The goal is a transverse strain of −0.80 % for NiPt3Si2Ge2 (Pm), with a tolerance of 0.08 %. We vary the strain along [001] under uniaxial stress and calculate each case with r2SCAN in VASP 6.6.1. Not every setting can be computed. The runs are limited to -2.4, -1.2, +1.2 and +2.4 %.

At −2.4 %, the starting point, the value comes out as 0.84 %. Here the result is too high. Since a crystal that is stretched in one direction usually shrinks across it, we can tell where to look rather than guess. The next run uses −1.2 %, and it yields 0.41 %. Drawing a straight line through the last two results, we expect the target near +2.2 %. We run at +2.4 %, the closest setting available, and obtain −0.75 %. This meets the target of −0.80 % within the tolerance. The search took three runs.